Tuning the band gap of Cd2SnO4 (Pbam) by biaxial strain in the (100) plane

Calculations with AK13 in VASP 6.6.1 are used to find the biaxial strain in the (100) plane at which the band gap of Cd2SnO4 (Pbam) comes to 1.783 eV, to within 0.007 eV. The underlying structures are those obtained from an earlier relaxation with HSE06. Calculations are available only at -2.4, -1.2, 0, +1.2 and +2.4 %.

A first calculation at 0 % yields 1.730 eV. The value lies below the target, but with only one point the direction in which to proceed is undetermined. A run at -2.4 % gives 1.786 eV. With this result inside the tolerance, the search is complete after two runs.